# Which biaxial strain in the (0001) plane brings the mean nearest-neighbour distance of Mn5Si3 (P6_3/mcm) to a set value?

We look for the biaxial strain in the (0001) plane that brings the mean nearest-neighbour distance of Mn5Si3 (P6_3/mcm) to 2.2896 Å, with a tolerance of 0.0010 Å. Each run uses r2SCAN in VASP 6.6.1. You can run the calculation only at -1, -0.5, 0, +0.5 and +1 %.

At -1 %, the first calculation yields 2.2749 Å. So far the result is too low. We know that stretching a crystal usually moves its atoms apart. This tells us which side to search, and the next run uses 0 %, which gives 2.2862 Å. Drawing a straight line through the last two results puts the target near +0.30 %. The run at +0.5 %, the nearest setting, gives 2.2921 Å. None of the available settings works. The results for 0 % and +0.5 % enclose the target of 2.2896 Å, and both lie outside the tolerance. Of the two, +0.5 % comes closest with 2.2921 Å. A linear estimate places the target at about +0.29 %.

All runs from the steps above appear in the next table, in the order in which they were made.

```json
[
  {"strain (%)": -1, "mean nearest-neighbour distance (Å)": 2.2749},
  {"strain (%)": 0, "mean nearest-neighbour distance (Å)": 2.2862},
  {"strain (%)": 0.5, "mean nearest-neighbour distance (Å)": 2.2921}
]
```